I search 14 crystals that contain silicon for a minimum optical phonon frequency of 204.7 cm⁻¹ ± 9.0 cm⁻¹, calculating one candidate after another with PBEsol in GPAW 26.7.0.

Earlier calculations give the bulk modulus of each candidate:

```
candidate        structure  bulk modulus (GPa)
SiGe2                 Imm2                77.6
NbSi2               I4/mmm               183.5
WSi2                I4/mmm               233.1
CdCu2SiSe2S2          Fmm2                76.8
Ru4SiGe3                R3               205.0
Cu2HgSiTe3S             Cm                59.9
TiSi2C3              I-4m2               200.1
SiSn              P6_3/mmc                62.0
Si2Sn                I-4m2                70.9
CdCuAgSiSe4            I-4                64.3
Si4GeSn               Imm2                77.8
ZrHfSiGe            P4/mmm               124.0
ZnRu2Si             P4/mmm               232.2
NbCoSi        half-Heusler               209.4
```

Among crystals that contain silicon, a higher bulk modulus has mostly gone with a higher minimum optical phonon frequency in earlier results. This guides which candidate I try next.

My first run is for CdCu2SiSe2S2. The minimum optical phonon frequency is 48.2 cm⁻¹.

The result is below the target. Next is TiSi2C3, whose bulk modulus is higher at 200.1 GPa. It gives 208.2 cm⁻¹.

This is the crystal I was looking for, so the search ends here.